### Search over pressure for a prescribed mean nearest-neighbour distance in TiGa5Co (P4/mmm)

Calculations with CHGNet 0.3.0 in the chgnet package were used to find the pressure that brings the mean nearest-neighbour distance of TiGa5Co (P4/mmm) to 2.500 Å within 0.004 Å. Within this data set, the setting takes the values 0, 3, 6 and 12 GPa only.

A first run was made at 0 GPa. It gives 2.543 Å.

The result is too high. The side of the next step is fixed by the fact that pressure usually brings the atoms closer together, and the run at 6 GPa gave 2.499 Å. This value lies within the tolerance of the target, and the search stops here.